Finding the pressure that gives Nb2WS6 (P-6m2) a target lattice parameter a

We look for the pressure that brings the lattice parameter a of Nb2WS6 (P-6m2) to 3.2467 Å, allowing a deviation of 0.0010 Å. Each run uses rev-vdW-DF2 in VASP. The available settings are 0, 0.5, 1, 1.5 and 2 GPa, and no other values can be run.

We start at 0 GPa. The result is 3.2686 Å.

The value so far is too high. Since pressure usually shortens the lattice parameters, the next setting to try is 1 GPa, which gives 3.2574 Å.

A straight line through the last two runs reaches the target at about 1.96 GPa. The nearest available setting is 2 GPa, which gives 3.2470 Å.

The search is therefore complete after three runs, with the result within the tolerance.